The task: find one of 14 crystals that contain aluminium whose density is 5.39 g/cm³, within 0.10 g/cm³. We calculate candidates one by one with PET-MAD-S 1.6+D3(BJ) in UPET. The mean atomic mass of every candidate is already known. The table lists it.

| candidate | structure | mean atomic mass (u) |
|---|---|---|
| Al8As5P3 | R3m | 42.7 |
| ScAl2Ga3N6 | P3m1 | 32.7 |
| AlB6N7 | Fmm2 | 13.6 |
| Al6Sb2As3P | Pmm2 | 55.1 |
| AlGa4As5 | I-4 | 68.0 |
| Al3Ga2InN6 | P1 | 34.9 |
| AlGaIn3Sb5 | Cm | 105.0 |
| Al2O3 | R-3c | 20.4 |
| ScAlN2 | C2/m | 25.0 |
| Al3BN4 | Cm | 18.5 |
| ScAl2F9 | P4/mmm | 22.5 |
| GaAlN2 | P-4m2 | 31.2 |
| Al6SbAsP4 | Cm | 40.2 |
| AlIn2Sb3 | I-4m2 | 103.7 |

We draw on earlier results for crystals that contain aluminium. In these, a higher mean atomic mass mostly means a higher density. That steers the choice.

The first candidate is ScAl2Ga3N6. Its density comes out as 4.75 g/cm³.

This is too low. So we pick a crystal with a higher mean atomic mass: Al6Sb2As3P, with 55.1 u. It gives 3.78 g/cm³.

The result for Al6Sb2As3P moves away from the target. This goes against the rule of thumb. So the mean atomic mass is not all that counts. The search goes on. We need a higher value, so we move to a higher mean atomic mass. AlIn2Sb3 has 103.7 u and gives 5.29 g/cm³.

This crystal meets the target. No further calculation is needed.